Using r2SCAN in VASP, I searched for the pressure that brings the volume per atom of TiIr3 (Cu3Au type) to 14.19 Å³, within 0.02 Å³. The available settings are 0, 2, 4, 6 and 8 GPa. No runs are possible between or beyond these values.

I started at 2 GPa, which gave 14.26 Å³.
At this point the result was too high. It is known that pressure lowers the volume per atom, and that told me which side to search on. The next setting was 6 GPa, with a result of 14.09 Å³.
Drawing a straight line through the last two results, I expected the target near 3.6 GPa. The closest setting I could use was 4 GPa, which gave 14.18 Å³.
Since this lies within the tolerance, no further runs were needed. The search took three runs in total.